Controlling the mean nearest-neighbour distance of InAgSe2 (P-4m2) with the biaxial strain in the (110) plane: a worked exercise

Problem: at which biaxial strain in the (110) plane does the mean nearest-neighbour distance of InAgSe2 (P-4m2) reach 2.573 Å, within 0.001 Å? We answer this with calculations using LDA in CP2K 2026.2. The allowed settings are -1.5, 0, +1.5 and +3 %, and no others.

At 0 %, the calculation gives 2.580 Å.

Physics helps here: stretching a crystal usually moves its atoms apart. The current value is too high. So we move to −1.5 %. Its result is 2.573 Å.

The value matches the target within the tolerance. The search is complete after two runs.